This section determines which biaxial strain in the (0001) plane brings the band gap of Ga8Se5S3 (P3m1) to 1.945 eV within 0.030 eV, using HSE06@PBE in GPAW. The crystal structures used in these calculations had previously been relaxed with PBE+D3(BJ). Calculations are available only at -4.5, -3, -1.5 and 0 %.

The first run, at 0 %, gives 1.606 eV. A value that is too low at the extreme setting of the range leaves only one direction open. The search continued with -1.5 % and obtained 1.947 eV. With this result inside the tolerance, the search is complete.